**Which share of Si replaced by Se gives SiO2 (rutile) the distance to the site's neighbours we want?**

Using SevenNet-0+D3(BJ) in SevenNet, I look for the share of Si replaced by Se at which the distance to the site's neighbours of SiO2 (rutile) equals 1.93 Å, within 0.01 Å. For this exercise, runs are possible at 0, 6.25, 12.5 and 25 % only.

At 12.5 %, the first result is 1.96 Å. I am above the target and do not yet know in which direction to go. At 25 % I get 1.98 Å. Wrong direction. I therefore try 0 % on the opposite side, which gives 1.79 Å. Since 0 % and 12.5 % bracket the target, my next run is at 6.25 %, in between. It yields 1.93 Å. The result lies within the tolerance, so I am done after four runs.